A target volume per atom among crystals of space group Amm2 that contain sulfur

The aim was to find, among 11 crystals of space group Amm2 that contain sulfur, one whose volume per atom is 26.60 Å³ to within 0.60 Å³, calculating candidates one after another with PET-MAD-S 1.6 in UPET.

The table gives the known mean atomic mass of every candidate.

```
candidate     mean atomic mass (u)
Zn3CdSeS3                    60.46
ZrZn2Cu4GeS8                 50.33
WMoS3O                       65.33
TiSnPb2S6                    77.33
Ga4In4TeSe6S                 85.73
Ag5PS4I2                     79.36
Pb10TeSe5S4                 136.13
Li12Au4SO11                  38.54
Zn4TeS3                      60.66
Zn3CdS4                      54.60
Na4CrSO8                     21.71
```

In earlier results for crystals of space group Amm2 that contain sulfur, the volume per atom was mostly larger where the mean atomic mass was higher. The search uses this as a guide.

We started with Zn4TeS3, which gives 21.74 Å³.

As this falls short of the target, we moved to Ga4In4TeSe6S, a crystal with a higher mean atomic mass (85.73 u), which gives 26.48 Å³.

This is within the tolerance, so the crystal sought has been found after two runs.